### Selection by density among crystals of space group I4/mmm

Of 9 crystals of space group I4/mmm, the one whose density equals 7.58 g/cm³ to within 0.20 g/cm³ is to be identified. Calculations are done singly, with MACE-MPA-0+D3(BJ) using MACE. The mean atomic mass of each candidate, known beforehand, is given in the table below.

| candidate | mean atomic mass (u) |
|---|---|
| HgI | 163.7 |
| Al2Ru | 51.7 |
| Mg4ZnO5 | 24.3 |
| HgCl | 118.0 |
| GaO | 42.9 |
| K2MnF4 | 29.9 |
| Rb2MnF4 | 43.1 |
| Na2MnF4 | 25.3 |
| Cs2MnF4 | 56.7 |

In earlier work on crystals of space group I4/mmm, crystals with a higher mean atomic mass have mostly shown a higher density. The next candidate is chosen with this in mind.

For Mg4ZnO5, the first candidate, the calculation gave 4.25 g/cm³. Too low. Following the rule of thumb, HgCl was chosen next for its higher mean atomic mass of 118.0 u, and it gave 6.93 g/cm³. As the value is too low, the search moved to a higher mean atomic mass, choosing HgI (163.7 u). The calculation gave 7.50 g/cm³. The result matches the target of 7.58 g/cm³, so this is the crystal that was looked for. The search took three runs.